The task is to find the biaxial strain in the (11-20) plane that brings the volume per atom of AlN (wurtzite) to 9.938 Å³, within 0.030 Å³. Each run is a calculation with rSCAN in VASP 6.6.1. Calculations are available only at the following settings: -4.5, -3, -1.5 and 0 %.

The first run, at 0 %, gives 10.346 Å³. The current value is too high. We recall that stretching a crystal usually gives it more volume. This points to -1.5 % as the next setting, and the calculation gives 10.137 Å³. A straight line through the last two runs reaches the target at about -2.9 %. The nearest available setting is -3 %. It gives 9.946 Å³. The target of 9.938 Å³ is thus met. The search required three runs.